**What biaxial strain in the (010) plane gives AlGa2P3 (Cm) the mean nearest-neighbour distance we want?**

The aim is to find the biaxial strain in the (010) plane that gives AlGa2P3 (Cm) a mean nearest-neighbour distance of 2.363 Å, within 0.001 Å. This is worked out with a series of calculations using PET-OMAD-S in UPET. The possible settings are -1, 0, +1 and +2 %. Runs at other values are not an option.

At 0 %, the first calculation comes out at 2.356 Å. Physics gives a clear hint here, since stretching a crystal usually moves its atoms apart. As the value so far is too low, the next step is +2 %, which yields 2.370 Å. On a straight line through the last two points, the target sits at about +1.0 %. The closest setting available is +1 %, with a result of 2.363 Å. That is within the tolerance, so the search ends here after three runs.